This section searches 13 crystals of four elements for a minimum direct gap of 4.42 eV, within 0.20 eV. Calculations are done individually with VASP 6.6.1, using r2SCAN.

Values of formation energy for each candidate, from earlier calculations, are listed below.

```
candidate     structure  formation energy (eV/atom)
Li2Ta2CdO7       I4/mmm                       −2.61
GaAgSeS      I2_12_12_1                       −0.59
CaGeSn2O6        P4/mmm                       −1.73
LaYAl2O6          P-3m1                       −3.47
NaIn3Sb2Te2       P-4m2                       −0.48
Pb3TeSeS           P3m1                       −0.61
Y4HfGe3O14         R-3m                       −3.16
Y2CuAgO4          P-6m2                       −2.59
SrAlGeH            P3m1                       −0.62
Cd6Te3Se2S         P3m1                       −0.63
HfTi2SiC4          P3m1                       −0.34
AgHgSbS3             Cc                       −0.24
Ba2BiSbO6          C2/m                       −2.29
```

Earlier results show that minimum direct gaps of crystals of four elements mostly fall as their formation energies rise. The choice of candidates follows this.

The search starts with HfTi2SiC4, which gives 1.18 eV. Since the value is below the target, Y4HfGe3O14 is chosen next for its lower formation energy of −3.16 eV/atom. It yields 4.39 eV. This meets the target of 4.42 eV, so the search ends with this crystal after two runs.